Goal: find which of 9 crystals of space group Pnnm has a lattice thermal conductivity at 300 K of 35.88 W/(m K), within 0.60 W/(m K). We calculate the lattice thermal conductivity at 300 K one candidate at a time with PBEsol in VASP 6.6.1. Below is the transverse speed of sound per candidate, as found in earlier calculations.

| candidate | transverse speed of sound (km/s) |
|---|---|
| FeP2 | 5.59 |
| RuP2 | 4.83 |
| RuAs2 | 3.70 |
| OsP2 | 4.15 |
| OsAs2 | 3.38 |
| FeAs2 | 3.98 |
| FeSe2 | 3.72 |
| OsSe2 | 3.05 |
| RuSe2 | 3.33 |

In earlier results for crystals of space group Pnnm, those with a higher transverse speed of sound mostly showed a higher lattice thermal conductivity at 300 K. So we lean on the transverse speed of sound when choosing. We started with OsSe2. Its lattice thermal conductivity at 300 K comes out at 33.25 W/(m K). Too low, so we chose RuSe2, with a higher transverse speed of sound of 3.33 km/s. It gives 34.62 W/(m K). Drawing a straight line through the two latest points suggests a transverse speed of sound near 3.59 km/s. So next is RuAs2 (3.70 km/s): 35.60 W/(m K). This is the crystal we were looking for, found after three runs.